At what strain along [111] under uniaxial stress does the transverse strain of BaZrO3 (cubic perovskite) come to 0.27 %, within 0.06 %? To answer this, we ran calculations with rigid-ion Morse in LAMMPS 22 Jul 2025 at a sequence of settings. Only the settings -2, -1, +1 and +2 % were available for runs, and no values between them have been computed.

Our starting point was +1 %, where the calculation gave -0.30 %. Since a crystal that is stretched in one direction usually shrinks across it, and the value found so far was too low, the search shifted to -2 %, where the result was 0.62 %. The last two runs, joined by a straight line, point to about -0.9 %. At -1 %, the nearest setting we could use, the calculation gave 0.30 %. That is close enough to the target of 0.27 %, and no further runs were needed.

The table below lists all runs described so far, in the order in which they were made.

<table>
<tr><th>strain (%)</th><th>transverse strain (%)</th></tr>
<tr><td>1</td><td>-0.30</td></tr>
<tr><td>-2</td><td>0.62</td></tr>
<tr><td>-1</td><td>0.30</td></tr>
</table>